Among 12 crystals that contain cobalt, we look for a maximum zone-centre phonon frequency without LO shift of 202.97 cm⁻¹, within 7.00 cm⁻¹, and run PBE in CP2K 2026.2 on one candidate at a time.

We start from the mean atomic mass, which the table gives for each candidate.

```
candidate              mean atomic mass (u)
TiCoAs (half-Heusler)                    61
CoNi3Sn4 (R3)                            89
HfTiCo4Ge4 (Cmmm)                        75
CoRu2Si6 (Immm)                          48
CoMo (P4/mmm)                            77
Co2RuMo (P4/mmm)                         79
CoSb2 (Pa-3)                            101
TiCoPtRu (Pmmm)                         101
Co2PtGe (Heusler)                        96
AlGaCo2 (P4/mmm)                         54
CoNi2Ge6 (I4/mmm)                        68
ZrCoP2 (P4/nmm)                          53
```

Earlier results for crystals that contain cobalt show that those with a higher mean atomic mass mostly have a lower maximum zone-centre phonon frequency without LO shift. This guides the choice of candidates. For Co2RuMo, the first candidate, we obtain a maximum zone-centre phonon frequency without LO shift of 223.52 cm⁻¹. Too high. The next candidate, Co2PtGe, has a higher mean atomic mass (96 u) and yields 206.36 cm⁻¹. This crystal meets 202.97 cm⁻¹, and the search concludes.